The aim is to find the share of Al replaced by In at which AlGaO3 (R-3) has a lattice parameter c of 14.179 Å within 0.060 Å, using PBE calculations in Quantum ESPRESSO. Runs are available only at 0, 25, 50, 75 and 100 %.

At 0 %, the starting point, the result is 13.383 Å.

A run at one limit of the range gave a value that is too low. The search can only move inward from there. Next comes 25 %, with a result of 13.549 Å.

Moving on in the same direction to 50 % gives 13.623 Å.

The change was in the right direction but too small. Going further, to 75 %, gives 14.001 Å.

The step helped but did not suffice. At 100 %, further along, the result is 14.294 Å.

No setting meets the target. The neighbours 75 % and 100 % bracket 14.179 Å without either falling within the tolerance. 100 % comes closest, at 14.294 Å, and linear interpolation places the target near 90 %.